It is to be determined at which biaxial strain in the (100) plane the onset of strong absorption of SrSnO3 (Imma) reaches 5.30 eV, within 0.03 eV. This is answered by calculations with HSE06 in VASP. Runs are possible at the following settings only: -2, -1, 0, +1 and +2 %.

A first calculation at 0 % yields 4.94 eV. The value obtained so far lies below the target. To determine the direction in which to proceed, a run at +2 % is added, and 4.60 eV is obtained. A linear estimate places the target at about -2.1 %. Since -2 % is the nearest setting available, the next run is made there, with a result of 5.29 eV. The search therefore ends, the target of 5.30 eV having been reached within the tolerance after three runs.